In this example we search for a value of the biaxial strain in the (0001) plane. At that value, the density of TiTaSi2 (R-3m) should be 7.33 g/cm³, give or take 0.01 g/cm³. We use PBEsol in CP2K for every run. Keep in mind that only a few settings are available. They are -3, -2, -1 and 0 %.

Our starting point is -3 %. There the calculation gives 7.38 g/cm³. The current value is too high. Here the physics helps, since stretching a crystal usually lowers its density. The next setting is therefore -1 %. It gives 7.29 g/cm³. A straight line through the two latest points crosses the target at roughly -1.9 %. So we go to -2 %, the nearest setting. This gives 7.33 g/cm³. We have hit the target within the tolerance. The search is over.